The task is to find, among 11 films with (100) faces, a crystal whose ionisation energy is 6.49 eV to within 0.10 eV. Each candidate is calculated in turn with LDA, using VASP. The structures entering these calculations come from an earlier relaxation with PBEsol. The following table shows the band gap for each candidate, as obtained in earlier calculations.

| candidate | crystal structure | film | band gap (eV) |
|---|---|---|---|
| LiGaS2(100) | Pna2_1 | 9.8 Å | 2.4 |
| PbClF(100) | P4/nmm | 6.1 Å | 3.1 |
| Sr2Li2TeC(100) | Pmn2_1 | 8.2 Å | 0.3 |
| ZrTiO4(100) | C2/m | 12.1 Å | 3.0 |
| RbLiSe(100) | P4/nmm | 11.4 Å | 1.9 |
| Si5Ge(100) | Imm2 | 3.9 Å, H-capped | 2.0 |
| Pb2SeS(100) | Pmn2_1 | 4.3 Å | 1.5 |
| SiGeO4(100) | Pmn2_1 | 8.3 Å | 1.0 |
| GeSn(100) | Pmma | 6.5 Å, H-capped | 0.8 |
| LaAgSO(100) | P4/nmm | 8.1 Å | 1.2 |
| LaNbSi2O8(100) | I-4m2 | 10.3 Å | 2.5 |

The choice of candidates is guided by earlier results for films with (100) faces, in which a larger band gap mostly comes with a higher ionisation energy.

We begin the search with GeSn(100), obtaining an ionisation energy of 4.69 eV.

Too low. A crystal with a larger band gap should bring us closer, so we try RbLiSe(100) with 1.9 eV, which gives 4.21 eV.

Against our expectation, the result for RbLiSe(100) moved away from the target, a reminder that the band gap is only a rough guide. The search continues. Because the value is below the target, we look for a larger band gap and take PbClF(100) (3.1 eV). Its result is 6.46 eV.

This crystal is therefore the one we were looking for, and the search ends here.